## In search of the right pressure: the density of ReW2MoS8 (P-6m2)

At which pressure does the density of ReW2MoS8 (P-6m2) come to 7.16 g/cm³, within 0.01 g/cm³? I tried to answer this with rev-vdW-DF2 calculations in Quantum ESPRESSO 7.5. The settings available to me were limited to 0, 0.5, 1, 1.5 and 2 GPa.

The first calculation, at 0 GPa, comes out at 7.01 g/cm³. So far the value was too low. It is well established that pressure raises the density, so the next setting to try was 1 GPa, and it gave 7.16 g/cm³. That is close enough to the target of 7.16 g/cm³, so the search ends after two runs.